Among 11 films with (110) faces, which one has an ionisation energy close to 4.5 eV? We accept anything within 0.1 eV. Each run is a PBEsol calculation in PySCF 2.15.1. The atoms were not relaxed in these runs. That step had been done before, with PBE. We start from what earlier calculations give us. That is the band gap of every candidate, listed below.

```json
[
  {"candidate": "CdS(110)", "crystal structure": "zinc blende", "film": "10.5 Å", "band gap (eV)": 1.48},
  {"candidate": "Al3SbAs2(110)", "crystal structure": "–", "film": "12 Å, Sb at the surface", "band gap (eV)": 0.47},
  {"candidate": "InSb(110)", "crystal structure": "zinc blende", "film": "7.0 Å", "band gap (eV)": 0.23},
  {"candidate": "AlP(110)", "crystal structure": "zinc blende", "film": "9.7 Å", "band gap (eV)": 0.94},
  {"candidate": "AlAs(110)", "crystal structure": "–", "film": "10 Å, As at the surface", "band gap (eV)": 0.75},
  {"candidate": "BaTe(110)", "crystal structure": "rock salt", "film": "7.5 Å", "band gap (eV)": 0.59},
  {"candidate": "CdSe(110)", "crystal structure": "zinc blende", "film": "13.2 Å", "band gap (eV)": 1.04},
  {"candidate": "AlCuTe2(110)", "crystal structure": "I-42d", "film": "8.6 Å", "band gap (eV)": 0.95},
  {"candidate": "BP(110)", "crystal structure": "zinc blende", "film": "6.4 Å", "band gap (eV)": 0.58},
  {"candidate": "TiSnS4(110)", "crystal structure": "Imma", "film": "10.2 Å", "band gap (eV)": 0.79},
  {"candidate": "Al5Sb2As3(110)", "crystal structure": "–", "film": "10 Å, Sb at the surface", "band gap (eV)": 0.21}
]
```

Here is a rule of thumb for films with (110) faces. When the band gap is larger, the ionisation energy is mostly higher, too. Earlier results support this, and we use it to choose.

We calculate AlCuTe2(110) first and get 5.0 eV. The value is above the target. Next comes a crystal with a smaller band gap: AlAs(110), at 0.75 eV. Its result is 5.2 eV. That is a step back. AlAs(110) moved away from the target, against the trend. So the band gap alone does not decide it. Since the value is too high, we move to Al3SbAs2(110), which has a smaller band gap (0.47 eV). The result is 4.7 eV. The last two results define a straight line. That line reaches the target near a band gap of 0.36 eV. So we take InSb(110), at 0.23 eV, and get 4.6 eV. This is close enough to 4.5 eV. So this crystal is the one we wanted.